**Picking one of the crystals of the CsCl type by its linear thermal expansion coefficient at 300 K**

Our task is to find a crystal. It should have a linear thermal expansion coefficient at 300 K of 11.6 ×10⁻⁶/K, within 0.3 ×10⁻⁶/K. The candidates are 9 crystals of the CsCl type, and we calculate them one by one with LDA in Quantum ESPRESSO.

The next table shows one known value per candidate. It is the bulk modulus, taken from earlier calculations.

```
candidate,bulk modulus (GPa)
VW,279
AlCo,210
FeSi,274
NbMo,244
AlRh,227
CaTl,43
YHg,81
YMg,46
LaTl,60
```

We can use earlier results for crystals of the CsCl type. In these, a higher bulk modulus usually comes with a smaller linear thermal expansion coefficient at 300 K. So the bulk modulus helps us choose.

First we calculate AlRh. The result is 8.3 ×10⁻⁶/K. This falls short of the target. Next we look for a lower bulk modulus. We take AlCo, whose bulk modulus is 210 GPa. It yields 8.7 ×10⁻⁶/K. A linear estimate from the last two results places the target near a bulk modulus of 87 GPa. The closest remaining candidate is YHg, at 81 GPa, giving 12.5 ×10⁻⁶/K. This search ends without finding the wanted crystal. The results so far narrow the bulk modulus down to a range. The search rule narrows it in the same way. That range runs from 81 GPa to 210 GPa. No untried candidate has a bulk modulus inside it. The closest we came was YHg, at 12.5 ×10⁻⁶/K.